Which of these 13 crystals that contain selenium has a minimum direct gap of 4.341 eV, within 0.200 eV? I answered this with B3LYP calculations in VASP, one candidate after another. The crystal structures were relaxed beforehand with r2SCAN, not with the method used here. For each candidate the table gives the known mean atomic mass.

| candidate | mean atomic mass (u) |
|---|---|
| Zn4Te3Se (P-4m2) | 90.41 |
| CuAgSb2Se4 (Pmn2_1) | 91.35 |
| SnPb4Se2S3 (I4/mmm) | 120.16 |
| Sr3SeS2 (P-3m1) | 67.66 |
| ZnCu2GeTe2Se2 (P1) | 84.78 |
| KAg3Se2 (C2/m) | 86.77 |
| Hg3TeSeS (Imm2) | 140.07 |
| Ca3SeS2 (P-3m1) | 43.89 |
| Ca4Te3Se (P-4m2) | 77.76 |
| Ge3SnSe4 (C2/m) | 81.56 |
| Zn4Te2SeS (P3m1) | 78.47 |
| Ba3SeS2 (P-3m1) | 92.51 |
| Zn3CdSe4 (P-4m2) | 78.05 |

In earlier results for crystals that contain selenium, the mean atomic mass and the minimum direct gap mostly move in opposite directions, with a higher mean atomic mass usually meaning a smaller minimum direct gap. This guides my choice.

Starting with Hg3TeSeS, I obtain a minimum direct gap of 0.363 eV. The value falls short, so the next candidate is Ca4Te3Se, with the lower mean atomic mass of 77.76 u. I get 3.818 eV. Drawing a straight line through the two most recent results, the target corresponds to a mean atomic mass of roughly 68.33 u. Of the candidates left, Sr3SeS2 (67.66 u) is nearest, and its result is 4.203 eV. The result is close enough to 4.341 eV, which makes this the crystal I was after.